Using MACE-MPA-0 in MACE 0.3.16, we search for the share of Bi replaced by Y that gives BiClO (single layer) a mean nearest-neighbour distance of 2.555 Å, within 0.003 Å. At settings other than 0, 25, 50, 75 and 100 %, no runs could be done.

At 50 %, the first calculation gives 2.548 Å. This lies below the target. To find out which way to go, a second run is made at 75 %, and it gives 2.525 Å. The last step went the wrong way, so the next run is at 0 %, on the other side. It gives 2.592 Å. With the target between the values at 0 % and 50 %, the next setting is 25 %, which gives 2.561 Å. No available setting meets the target. The results for 25 % and 50 % enclose 2.555 Å, yet both lie outside the tolerance. Of these, 25 % comes closest with 2.561 Å. Interpolating in a straight line gives about 37 % for the setting that would match.

All of these runs are collected in the following table in the order they were carried out.

```
share replaced (%)	mean nearest-neighbour distance (Å)
50	2.548
75	2.525
0	2.592
25	2.561
```